Here the task is to find which biaxial strain in the (0001) plane gives ZrC (P6_3mc) a mean nearest-neighbour distance of 2.1706 Å, within 0.0005 Å, and PBEsol calculations in VASP do the work. What we have to work with is a fixed set of settings, namely -3, -2, -1 and 0 %.

Our opening run at −3 % yields 2.1616 Å. What we have so far is too low. Physics helps here: stretching a crystal usually moves its atoms apart. Following that, the next setting is −2 %, and it gives 2.1672 Å. Drawing a straight line through the last two points puts the target near −1.4 %, so we go to −1 %, the closest available setting, and get 2.1703 Å. That is within the tolerance of the target, so the search stops here.

Here are all of those runs again, listed in the order we did them.

\begin{tabular}{lr}
\hline
strain (\%) & mean nearest-neighbour distance (Å) \\
\hline
-3 & 2.1616 \\
-2 & 2.1672 \\
-1 & 2.1703 \\
\hline
\end{tabular}